Searching crystals that contain fluorine for a target electronic permittivity

I ask which of 12 crystals that contain fluorine has an electronic permittivity of 1.954, within 0.060, and calculate the electronic permittivity one candidate at a time with r2SCAN in the unnamed plane-wave code. The table gives the minimum direct gap of every candidate, as obtained in earlier calculations.

| candidate | minimum direct gap (eV) |
|---|---|
| KCdCO3F (P-6m2) | 2.68 |
| SnF3 (Fm-3m) | 3.91 |
| Sr2Cu2SeSF2 (P4mm) | 1.89 |
| CaF2 (fluorite) | 8.29 |
| ScInF6 (R-3) | 6.91 |
| MgF2 (P4_2/mnm) | 8.07 |
| CsCdF3 (cubic perovskite) | 5.36 |
| Cs3AlF6 (Fm-3m) | 7.39 |
| ZrIn2F6 (C2/m) | 3.33 |
| RbBe2BO3F2 (R32) | 6.77 |
| HgF2 (fluorite) | 1.50 |
| LaH2F (P6/mmm) | 2.80 |

Among crystals that contain fluorine, a larger minimum direct gap has mostly gone with a lower electronic permittivity in earlier results, and I rely on this to choose among the candidates.

For the first candidate, SnF3, the calculation gives 2.417. Too high. A crystal with a larger minimum direct gap comes next, namely CsCdF3 at 5.36 eV, which gives 2.512. The value for CsCdF3 runs against the expected trend, so I cannot rely on the minimum direct gap alone. Since the value is too high, the next candidate should have a larger minimum direct gap. I take ScInF6 (6.91 eV), which yields 2.171. A linear estimate from the last two points gives a minimum direct gap of about 7.90 eV. I therefore calculate MgF2, with 8.07 eV the closest remaining, and get 1.952. I therefore take this crystal as the one I was looking for, since its result meets the target within the tolerance. In total I made four runs.